At which thickness of a film with (10-10) faces does ZnSe (wurtzite) reach a band gap of 2.256 eV, within 0.030 eV? This is answered with r2SCAN calculations in GPAW 26.7.0. Only the settings 3.5, 6.9, 10.4 and 13.8 Å are available for calculation.

At 6.9 Å, the first run yields 2.389 eV.

The value is too high. The direction is not yet known, so a further run is made at 3.5 Å. It yields 2.812 eV.

The last step went the wrong way. The next run is at 10.4 Å, on the other side, and gives 2.255 eV.

The target is met at 10.4 Å, with 2.255 eV. In total, three runs were made.

The runs described above are summarized below in the order in which they were performed.

| thickness (Å) | band gap (eV) |
|---|---|
| 6.9 | 2.389 |
| 3.5 | 2.812 |
| 10.4 | 2.255 |